Which of 10 crystals of space group R3m has a minimum direct gap of 0.844 eV, within 0.060 eV? To answer this, the minimum direct gap is calculated candidate by candidate at the optB88-vdW level using SIESTA. The geometries used here were obtained from earlier relaxations with r2SCAN.

Known values of the mean atomic mass for all candidates are summarised as follows.

```
candidate   mean atomic mass (u)
MgZn4S5                    44.61
GaAlSb2                    85.06
Mg3Pb5SeS7                 88.27
Ga2In2AsP3                 67.12
Ba2AuN                    121.41
InGaZnO4                   44.85
GaAlAs2                    61.64
InBN2                      38.41
GaAlP2                     39.66
Ca2AuN                     72.78
```

Earlier results for crystals of space group R3m indicate that those with a higher mean atomic mass mostly have a smaller minimum direct gap, and this trend guides the choice of candidates.

1. GaAlP2 is calculated first and gives 1.978 eV.
2. With the value too high, a higher mean atomic mass is sought, and GaAlSb2 (85.06 u) is selected. It returns 0.375 eV.
3. Joining the two most recent results with a straight line indicates a mean atomic mass of roughly 71.78 u. Ca2AuN, at 72.78 u, is the closest remaining choice and returns 0.869 eV.

The result for Ca2AuN, 0.869 eV, meets the target, completing the search after three runs.